At what strain along [0001] under uniaxial stress does the band gap of GeC (R-3m) reach 1.00 eV, within 0.02 eV? We answer this with HSE06@PBE calculations in GPAW. The crystal structures had been relaxed beforehand with PBEsol. We can carry out calculations at -1.2, 0, +1.2 and +2.4 %, and at no other settings.

A first calculation at 0 % yields 1.13 eV. The value lies above the target, so a second point at +2.4 % was calculated to fix the direction. It gives 0.95 eV. Drawing a straight line through the last two results suggests about +1.7 %. The nearest setting we can use is +1.2 %, giving 1.04 eV. The search ends without a match. The results for +1.2 % and +2.4 %, which are neighbours, bracket 1.00 eV, yet both fall outside the tolerance. +1.2 % comes closest with 1.04 eV. Linear interpolation puts the target at about +1.7 %.